**On the share of Zr replaced by Ta needed for a given Debye temperature in ZrB2 (P6/mmm)**

The question here is the share of Zr replaced by Ta at which ZrB2 (P6/mmm) attains a Debye temperature of 817 K, within 10 K, and it is answered by calculations with PBEsol in VASP 6.6.1. Runs could be performed at 0, 33.3, 66.7 and 100 % and at no other settings.

Starting at 66.7 %, the value obtained is 735 K. Too low as it stands, the result leaves the direction open, so the next run is placed at 0 %. It gives 942 K. On a straight line through the two latest results, the target falls at about 40 %, and the run at 33.3 %, the nearest available setting, gives 821 K. Since this is within the tolerance of the target value, the search was complete after three runs.